Dependence of the film height of Al4Te2SeS (single layer) on share of Al replaced by Ga

The target is a film height of 5.02 Å for Al4Te2SeS (single layer), within 0.01 Å. The corresponding share of Al replaced by Ga is located by a sequence of PET-OMAD-S+D3(BJ) calculations in UPET 0.3.1. Only the settings 0, 25, 50, 75 and 100 % are accessible to the calculations.

The first run, at 0 %, gives 5.05 Å. The search began at an extreme of the available settings. The value obtained there was too high, which leaves only settings on one side. Of these, 25 % is taken next and gives 5.02 Å. The target, 5.02 Å, is thus reached within the tolerance after two runs.